## Selection of a crystal from crystals of space group P-1 by its band gap

Among 10 crystals of space group P-1, one with a band gap of 7.5 eV is sought. The tolerance is 0.2 eV. Calculations use HSE06@PBE in GPAW and cover one candidate per run. Before these calculations, all structures were relaxed with PBEsol. Known mean atomic masses of the candidates:

```
candidate      mean atomic mass (u)
ZrSiGeSnO8                    36.55
KNaGa2O4                      33.19
Ca2MgAs2H4O10                 22.02
Ca2MgP2H4O10                  17.39
Ba2ZrHfAg4O8                  68.99
Ca2MgBi2H4O10                 36.13
Ca2MgSb2H4O10                 26.95
KLi4NbO5                      21.80
RbKAs2F12                     31.40
RuP4                          44.99
```

Earlier results for crystals of space group P-1 show a trend. Those with a higher mean atomic mass mostly have a smaller band gap. This guides the choice of candidates.

First, ZrSiGeSnO8 is tried. Its band gap is 4.3 eV. The last result is too low. A crystal with a lower mean atomic mass is next. This is Ca2MgP2H4O10, with a mean atomic mass of 17.39 u. It gives 7.5 eV. The tolerance is met. This crystal is the result of the search.